**Adjusting pressure to reach a set lattice parameter a for Ge2SnPb5C4 (P3m1)**

The pressure is sought at which Ge2SnPb5C4 (P3m1) has a lattice parameter a of 3.577 Å (tolerance 0.002 Å). Runs are done with LDA in CP2K 2026.2. Calculations are restricted to the settings 0, 0.5, 1 and 2 GPa.

The first run, at 0 GPa, gives 3.587 Å.

Status: the value is too high. It is known that pressure usually shortens the lattice parameters. Setting 1 GPa lies on the side this indicates, and its result is 3.569 Å.

The last two runs, joined by a straight line, point to roughly 0.56 GPa. Run at 0.5 GPa: 3.578 Å.

That meets the target of 3.577 Å within the set tolerance, so no further runs are needed.